Selecting from crystals of the CsCl type by elastic constant C44

For 12 crystals of the CsCl type, the question is which one has an elastic constant C44 of 162 GPa, give or take 2 GPa. The elastic constant C44 of each candidate is calculated in turn with PET-OMat-S in UPET.

Earlier calculations give the mean nearest-neighbour distance for every candidate, as listed here.

| candidate | mean nearest-neighbour distance (Å) |
|---|---|
| LaZn | 3.256 |
| TiNi | 2.602 |
| MgAg | 2.887 |
| NaPb | 3.341 |
| FeSn | 2.717 |
| ZrZn | 2.893 |
| CuRu | 2.556 |
| YZn | 3.100 |
| ZnAg | 2.758 |
| TiCo | 2.583 |
| TiAu | 2.831 |
| TiPt | 2.751 |

Earlier results for crystals of the CsCl type show that those with a larger mean nearest-neighbour distance mostly have a lower elastic constant C44. This guides the choice of candidates.

A first calculation for TiPt yields an elastic constant C44 of 44 GPa. With the result too low, TiCo follows, having a smaller mean nearest-neighbour distance of 2.583 Å. It gives 66 GPa. Too low. The search turns to CuRu, whose mean nearest-neighbour distance of 2.556 Å is smaller, and finds 163 GPa. With this result, the search has found its crystal.